Target in-plane stress for TiTaSiGe (Pmmm): a scan over biaxial strain in the (001) plane

At which biaxial strain in the (001) plane does TiTaSiGe (Pmmm) have an in-plane stress of 2.88 GPa, to within 0.30 GPa? We address this with rev-vdW-DF2 calculations in CP2K 2026.2. The set of possible settings was limited to -2, -1, +1 and +2 %.

Run one is at +1 %, with a result of 1.80 GPa.
The result so far is too low. It is known that more stretching needs more tensile stress. The next run therefore uses +2 %. It gives 3.50 GPa.
No setting meets the target of 2.88 GPa. The neighbouring settings +1 % and +2 % give results on either side of it, but neither lies within the tolerance. The closer of the two is +2 %, with 3.50 GPa. A straight line between the two results reaches the target at about +1.6 %.